**Search for the pressure that gives Sn (I4_1/amd) a target change in volume per atom**

The search concerns Sn (I4_1/amd): which pressure gives a change in volume per atom of −3.22 %, within 0.40 %? It is carried out with PBEsol in VASP 6.6.1. The available settings are limited to 2, 4, 6 and 8 GPa.

At 4 GPa, the first result is −5.94 %.

The value is too low, and the direction to go is not yet clear. A second run at 8 GPa gives −10.33 %.

A linear estimate from the last two runs puts the target near 1.5 GPa. The closest setting available is 2 GPa, which gives −3.23 %.

This result lies within the tolerance, so no further runs are needed. Total: three runs.